Selecting from crystals of space group P3m1 by density

The target is a density of 5.7 g/cm³ within 0.3 g/cm³. Candidates are 16 crystals of space group P3m1, calculated successively with PBE in GPAW.

The mean atomic mass, already known, is listed for each candidate:

```
candidate	mean atomic mass (u)
Ti3Al2WC2	50.7
Al3GaSb2As2	68.0
Si6GeSn2C7	35.2
In4Sb2AsP	101.1
ZrTaAlC	77.8
Si5PbC6	35.0
Zn2CdSe3	80.0
Mg4SiGeO8	23.3
SrAlGeH	47.1
Li3LaSbP	52.1
Si3GeO8	23.7
Li2CuBr2Cl	45.4
ZnHgS2	82.5
HfTiWN3	75.4
HfNbCN	74.4
InAu3Pd	162.4
```

Guided by earlier results, in which crystals of space group P3m1 with a higher mean atomic mass mostly show a higher density, the search proceeds accordingly.

The calculation begins with Si5PbC6 and yields 4.9 g/cm³.

This is too low, so a crystal with a higher mean atomic mass follows: Li2CuBr2Cl (45.4 u), giving 3.8 g/cm³.

Li2CuBr2Cl departs from the expected trend, moving away from the target. Factors beyond the mean atomic mass matter, and the search continues. Since the value lies below the target, we turn to Al3GaSb2As2, whose mean atomic mass is higher at 68.0 u. It gives 4.2 g/cm³.

Linear estimation suggests a mean atomic mass of about 152.7 u. Among those left, InAu3Pd (162.4 u) is closest, with a result of 13.2 g/cm³.

A linear estimate places the target near a mean atomic mass of 83.7 u. The closest remaining candidate, ZnHgS2 at 82.5 u, yields 5.8 g/cm³.

This crystal fulfils the requirement, and the search is complete after five runs.